To find which of 12 crystals of space group P3m1 reaches a minimum optical phonon frequency of 132 cm⁻¹ within 4 cm⁻¹, we ran r2SCAN calculations in the unnamed code, one candidate at a time. Earlier calculations had given the bulk modulus for every candidate, as shown in the following table.

```
candidate,bulk modulus (GPa)
GaIn2SbAs2,54.7
Sc3GaAs4,59.8
AgRhIr2,246.2
Hg3TeSeS,47.4
TiAl2W3C2,200.8
MgCd5Se3S3,55.3
GaIn2As2P,63.9
Zn3TeS2,64.9
V2WCN2,357.9
GaCuAg,105.5
Hf2TiC2N,255.1
GaIn2Sb2As,50.1
```

Earlier results had shown that, for crystals of space group P3m1, the bulk modulus and minimum optical phonon frequency mostly rise together, a higher bulk modulus going with a higher minimum optical phonon frequency. This informed the choice.

1. The first candidate was Sc3GaAs4, and its minimum optical phonon frequency came out as 45 cm⁻¹.
2. The value was below the target. We moved to a higher bulk modulus and took Hf2TiC2N (255.1 GPa), which gave 113 cm⁻¹.
3. This was too low, so a crystal with a higher bulk modulus came next: V2WCN2, whose bulk modulus is 357.9 GPa. It gave 184 cm⁻¹.

The search was closed after three runs without finding a suitable crystal. To reach 132 cm⁻¹, the bulk modulus would have had to lie between 255.1 GPa and 357.9 GPa, going by the rule and the results obtained. The untried candidates all fell outside this range. The closest value recorded was 113 cm⁻¹, for Hf2TiC2N.